The question is which of 11 crystals that contain nitrogen reaches a density of 2.997 g/cm³, within 0.300 g/cm³. We answer it by calculating one candidate after the other with LDA in VASP. The table below lists the mean atomic mass of each candidate, which is already known.

```
candidate,structure,mean atomic mass (u)
RbYCuN2,P-4m2,53
HfZnN2,P3m1,68
Zr3NbN4,P-6m2,53
TiWN,Cm,82
Sc3Al2InN6,C2/m,32
Al3P3N8,P-6,20
ZrHfN2,P4/mmm,74
GaBN2,P-62m,27
Y2Sc4InN7,Cm,41
BeGeN2,I-42d,27
Hf2GeN4,I-42d,69
```

A useful guide comes from earlier results for crystals that contain nitrogen. Those with a higher mean atomic mass mostly have a higher density, so we pick candidates with this in mind.

1. Starting with Zr3NbN4, we obtain 7.809 g/cm³.
2. This is too high, so we turn to a crystal with a lower mean atomic mass: GaBN2, whose mean atomic mass is 27 u. It gives 4.148 g/cm³.
3. The result is above the target. We therefore try Al3P3N8, with a lower mean atomic mass of 20 u, and obtain 3.203 g/cm³.

The search is finished, since this crystal comes close enough to 2.997 g/cm³. It took three runs.